**Searching boron-doped crystals for a target maximum gap near the Fermi level**

This protocol describes a search through 14 boron-doped crystals for a maximum gap near the Fermi level of 0.82 eV, within 0.20 eV. The candidates are calculated one by one with VASP at the LDA level.

We begin from values obtained in earlier calculations. The distance to the site's neighbours of each candidate is shown below.

| candidate | crystal structure | defect | mean distance to neighbours (Å) |
|---|---|---|---|
| SiC | R3m | B-doped, cell of 40 atoms | 1.9373 |
| Si3GeO8 | C2/m | B-doped, cell of 36 atoms | 1.9135 |
| La2Si3O9 | P6_3/m | B-doped, cell of 28 atoms | 1.4612 |
| SiO2 | P3_221 | B-doped, cell of 27 atoms | 1.4551 |
| Si3Ge3N8 | P-6 | B-doped, cell of 28 atoms | 1.6020 |
| C | diamond | B-doped, cell of 54 atoms | 1.5739 |
| SiGeO4 | I4_1md | B-doped, cell of 36 atoms | 1.9286 |
| IrSbS | Pmn2_1 | B-doped, cell of 24 atoms | 2.3839 |
| GeO2 | P4_2/mnm | B-doped, cell of 24 atoms | 1.9623 |
| Si2GeSn3N8 | Pm | B-doped, cell of 28 atoms | 1.7800 |
| Si3SnO8 | C2/m | B-doped, cell of 36 atoms | 1.8418 |
| Si3N4 | P31c | B-doped, cell of 28 atoms | 1.5897 |
| SnSiO4 | Pc | B-doped, cell of 24 atoms | 1.4702 |
| Zn4Si3GeN8 | P-4 | B-doped, cell of 32 atoms | 1.6247 |

The choice is guided by earlier results for boron-doped crystals. In those, crystals with a larger distance to the site's neighbours mostly show a smaller maximum gap near the Fermi level. The first calculation, for B-doped Si3Ge3N8, gives 3.43 eV. We are above the target and go to a larger distance to the site's neighbours: the calculation for B-doped GeO2, with a distance to the site's neighbours of 1.9623 Å, yields 2.20 eV. The last two results, on a straight line, point to a distance to the site's neighbours of roughly 2.3665 Å. Among those left, B-doped IrSbS is closest (2.3839 Å). Result: 0.22 eV. Here the search is closed with a negative result. The wanted crystal, aimed at 0.82 eV, should have a distance to the site's neighbours from 1.9623 Å to 2.3839 Å, judging by the guiding rule and the data at hand. No untried candidate has a distance to the site's neighbours there. Of all three runs, the one closest to the goal gave 0.22 eV for B-doped IrSbS.